Which pressure brings Ta2O5 (Cmmm) to the wanted maximum zone-centre phonon frequency without LO shift?

This report tracks a search: we vary the pressure for Ta2O5 (Cmmm) until its maximum zone-centre phonon frequency without LO shift reaches 892.2 cm⁻¹ within 3.0 cm⁻¹, calculating with PBE in SIESTA. We restrict the search to 0, 2.5, 5 and 7.5 GPa, since the setup allows runs at these settings only.

We start at 0 GPa and get 836.9 cm⁻¹.
At the outermost setting the first run gives a value that is too low. The remaining candidates all lie on one side, and the next run, with 2.5 GPa, gives 856.1 cm⁻¹.
Drawing a straight line through the last two results, we expect the target at about 7.2 GPa. The closest setting we can use is 7.5 GPa, which gives 893.2 cm⁻¹.
This lies within the tolerance, and the search closes after three runs.